### Band gap as a selection criterion for crystals with the cubic perovskite structure that contain fluorine

Problem: from 10 crystals with the cubic perovskite structure that contain fluorine, find a crystal with a band gap of 1.688 eV (tolerance 0.300 eV). The band gap is computed with PBEsol in VASP for one candidate at a time. The formation energy of each candidate is known from earlier calculations and is listed below.

\begin{tabular}{lr}
\hline
candidate & formation energy (eV/atom) \\
\hline
NaMnF3 & -2.393 \\
CsHgF3 & -2.003 \\
CsMgF3 & -3.231 \\
RbVF3 & -2.620 \\
KSnF3 & -2.390 \\
TiClF3 & -2.394 \\
VClF3 & -1.872 \\
KCoF3 & -2.156 \\
CsSrF3 & -3.427 \\
KCdF3 & -2.404 \\
\hline
\end{tabular}

For crystals with the cubic perovskite structure that contain fluorine, earlier results suggest that a higher formation energy usually comes with a smaller band gap, so the choice follows that trend.

The search begins with KCdF3, and the result is 2.932 eV. A candidate with a higher formation energy should bring the value down. The next one is KCoF3, whose formation energy is -2.156 eV/atom, and it gives 0.000 eV. A straight line through the last two results puts the target at a formation energy of about -2.299 eV/atom. Of the remaining candidates, KSnF3 comes nearest (-2.390 eV/atom) and gives 1.487 eV. KSnF3 meets the target with 1.487 eV, after three runs.